Which pressure gives BaTiSO2 (P4/mmm) a volume per atom of 16.45 Å³, within 0.05 Å³? Each run is a PBE+U calculation in VASP 6.6.1. Only the settings 0, 2.5, 5 and 7.5 GPa are open for runs.

Starting at 0 GPa, the result is 16.82 Å³. So far the result is too high. Because pressure lowers the volume per atom, the search moves to 5 GPa. The result there is 16.13 Å³. Drawing a straight line through the last two results gives about 2.7 GPa. 2.5 GPa is the nearest setting and yields 16.45 Å³. That lies close enough to the target of 16.45 Å³, and the search stops here after three runs.